The question addressed here is which biaxial strain in the (0001) plane gives In6As5N (P31m) an in-plane stress of 1.518 GPa, to within 0.300 GPa. Runs are carried out with LDA in CP2K. The available runs are restricted to -2.4, -1.2, +1.2 and +2.4 %.

The first run, at -1.2 %, gives -1.701 GPa. It is known that more stretching needs more tensile stress. With the present value too low, the search therefore moves to +1.2 %, which returns 1.589 GPa. With this the target of 1.518 GPa is met to within tolerance, and no further runs are needed.